The share of Hf replaced by Zr that gives BaSrHf2O6 (Cmcm) a chosen band gap

The band gap of BaSrHf2O6 (Cmcm) should come to 3.58 eV, within 0.02 eV. The share of Hf replaced by Zr that achieves this is sought with PBE in VASP. At 0, 25, 50, 75 and 100 % a run is possible, and at no other setting.

Run one: 75 %, giving 3.48 eV.
Too low so far. With a single point the direction is unknown, so 50 % is tried next, giving 3.58 eV.
Close enough to 3.58 eV. The search stops after two runs.